### Searching among crystals that contain titanium for a target volume per atom

The search covers 11 crystals that contain titanium, of which one with a volume per atom of 13.01 Å³, to within 0.10 Å³, is required. Each candidate is calculated individually with PBE in Quantum ESPRESSO 7.5. Known values of the mean atomic mass for all candidates are collected in the table below.

```
candidate,mean atomic mass (u)
TiNbVN3 (Imm2),38.96
Ti3CN2 (Immm),30.60
HfTi4N5 (I4/m),44.00
BaSrTi2O6 (R-3m),41.67
TiRuO4 (Cmmm),35.49
Ti6CN5 (C2/m),30.77
TiTaN (Cmmm),80.94
TiNbO4 (I-4m2),34.13
Ti2O3 (P-31c),28.75
Ti2NbCN2 (P-3m1),38.11
TiIr3Si3Ge (Pm),97.68
```

Among crystals that contain titanium, a higher mean atomic mass has in earlier results mostly gone together with a larger volume per atom. The search draws on this tendency. The first calculation, for Ti2O3, gives a volume per atom of 10.96 Å³. Being too low, this value points to a crystal with a higher mean atomic mass. BaSrTi2O6, with 41.67 u, is calculated next and gives 12.64 Å³. On a linear estimate, the target should be met at a mean atomic mass near 44.52 u. HfTi4N5, with a mean atomic mass of 44.00 u, is the nearest of the remaining crystals and gives 10.08 Å³. Contrary to the rule of thumb, the calculation for HfTi4N5 moves the result away from the target, so factors other than the mean atomic mass must play a part. The search continues. Being too low, this value points to a crystal with a higher mean atomic mass. TiTaN, with 80.94 u, is calculated next and gives 12.98 Å³. This crystal is therefore the one sought, and the search ends.